To find the strain along [100] under uniaxial stress at which Ge4Te3Se (Pm) attains a band gap of 0.45 eV, within 0.01 eV, we performed a series of HSE12s calculations with VASP. Structural relaxation had been carried out separately with r2SCAN+rVV10 before the properties were computed. Since runs are possible only at -1.6, -0.8, 0, +0.8 and +1.6 %, the answer is restricted to these values.

The first calculation, at -0.8 %, gives 0.48 eV. Being too high, this result called for a second run to establish the direction of change. At 0 %, we obtain 0.45 eV. The result is thus within the tolerance, and the search concluded after two runs in total.